Finding the right phonon-limited resistivity at 300 K among crystals of space group I4/mmm that contain platinum

Which of 9 crystals of space group I4/mmm that contain platinum had a phonon-limited resistivity at 300 K of 2.92 μΩ cm, within 0.70 μΩ cm? The phonon-limited resistivity at 300 K was calculated for one candidate at a time with r2SCAN in the unnamed plane-wave code. Previous calculations supplied the starting point, namely the Fermi velocity of each candidate, listed here.

```json
[
  {"candidate": "CuPt3", "mean Fermi velocity (×10⁵ m/s)": 2.7},
  {"candidate": "AgPt3", "mean Fermi velocity (×10⁵ m/s)": 2.9},
  {"candidate": "Cu3Pt", "mean Fermi velocity (×10⁵ m/s)": 7.8},
  {"candidate": "Pt2Ge", "mean Fermi velocity (×10⁵ m/s)": 10.9},
  {"candidate": "Pt3W", "mean Fermi velocity (×10⁵ m/s)": 4.5},
  {"candidate": "Pt2Si", "mean Fermi velocity (×10⁵ m/s)": 11.2},
  {"candidate": "Pt2Sn", "mean Fermi velocity (×10⁵ m/s)": 10.9},
  {"candidate": "Pt", "mean Fermi velocity (×10⁵ m/s)": 6.8},
  {"candidate": "AuPt3", "mean Fermi velocity (×10⁵ m/s)": 3.2}
]
```

For crystals of space group I4/mmm that contain platinum, earlier results suggested that a higher Fermi velocity usually meant a lower phonon-limited resistivity at 300 K, so the search followed that lead.

AuPt3 was calculated first. Its phonon-limited resistivity at 300 K came to 15.04 μΩ cm.

With the result too high, the next pick was Cu3Pt, whose Fermi velocity was higher at 7.8 ×10⁵ m/s. It gave 2.77 μΩ cm.

That was close enough to 2.92 μΩ cm, so this crystal was the one the search had been looking for. It took two runs.